The question addressed here is at which strain along a shortest lattice vector under uniaxial stress the band gap of CdSnSe2 (single layer) reaches 1.79 eV, within 0.01 eV, and it is answered by HSE06@PBE calculations in GPAW. The crystal structures used in these calculations had previously been relaxed with r2SCAN. Calculations are available only at 0, +0.75, +1.5 and +3 %, so the answer can be given only in terms of these settings.

The first setting tried is 0 %, which gives 2.08 eV. The opening run used a setting at the limit of the range, and its value turned out to be too high. This left only one side of the range open, so the search moved on to +1.5 %, where the value was 1.93 eV. From a straight line through the last two results, the target should be reached at about +2.90 %, and the run at the nearest available setting, +3 %, yields 1.79 eV. The result is thus within the tolerance, which concludes the search after three runs.